Thickness of a film with (001) faces needed for a given density of states near the Fermi level of ZrSi2 (Cmcm)

This search looks for the thickness of a film with (001) faces at which ZrSi2 (Cmcm) has a density of states near the Fermi level of 0.474 states/eV per atom, within 0.005 states/eV per atom. Each run uses r2SCAN in GPAW. The input structures had been relaxed with PBE. Runs are available only at 3.7, 5.5, 7.4 and 9.2 Å.

Run one is at 9.2 Å and gives 0.366 states/eV per atom. The starting setting was the most extreme one available. Its value fell short of the target. Settings on the far side do not exist, so the search moved the other way. With 7.4 Å, the value is 0.374 states/eV per atom. The last step went the right way but not far enough. The next run is at 5.5 Å. It gives 0.472 states/eV per atom. This value lies close enough to the target of 0.474 states/eV per atom. The search is complete.